The minimum direct gap of Lu2ScAlO6 (I4/m) as a function of pressure

For Lu2ScAlO6 (I4/m), we seek the pressure that brings the minimum direct gap to 4.134 eV, allowing a deviation of 0.005 eV. The values come from VASP calculations with r2SCAN. Calculations are available at 0, 4, 8 and 16 GPa and at no other settings.

The first run, at 0 GPa, gives 4.159 eV. Too high a value from the first run, made at the end of the available range, leaves only one direction open. The next run therefore uses 8 GPa and gives 4.111 eV. A linear estimate from the last two results puts the target near 4.2 GPa. The closest setting that can be used is 4 GPa, where the result is 4.134 eV. This lies within the tolerance of the target, and the search ends after three runs.

The complete sequence of runs, as carried out, is summarised in the following table.

| pressure (GPa) | minimum direct gap (eV) |
|---|---|
| 0 | 4.159 |
| 8 | 4.111 |
| 4 | 4.134 |